# Which of the crystals that contain copper reaches the wanted longitudinal speed of sound

Using UPET with PET-OMat-S, the workflow calculates the longitudinal speed of sound of 11 crystals that contain copper one by one until it finds a value of 4.19 km/s, within 0.04 km/s. For all candidates the mean atomic mass is known in advance, as the following table shows.

| candidate | structure | mean atomic mass (u) |
|---|---|---|
| CoNiCu2 | P3m1 | 61.18 |
| Ti6NbCu4Mo | Pmmm | 60.85 |
| MgCd3Cu2O6 | P31m | 48.72 |
| FeNi3CuPt3 | P-4m2 | 110.09 |
| CuAg3 | Cu3Au type | 96.79 |
| Cu2AgRh | P3m1 | 84.47 |
| CuPd3 | Pmmm | 95.70 |
| CuAg2Rh | P4/mmm | 95.55 |
| Al2Cu | antifluorite | 39.17 |
| TiCu | CsCl type | 55.71 |
| Ni2Cu2Rh | I4/mmm | 69.48 |

Earlier results for crystals that contain copper indicate that a higher mean atomic mass mostly goes with a lower longitudinal speed of sound, and the workflow uses this to choose among the candidates.

The search starts with CuAg3, and the calculation gives 3.63 km/s. The result falls short of the target, so the search moves to Cu2AgRh, whose mean atomic mass of 84.47 u is lower. It gives 4.58 km/s. Following a straight line through the previous two results, the target should lie at a mean atomic mass near 89.53 u. Of the crystals not yet calculated, CuAg2Rh (95.55 u) is closest, giving 4.21 km/s. With this value the crystal meets the requirement, and no further candidates need to be calculated.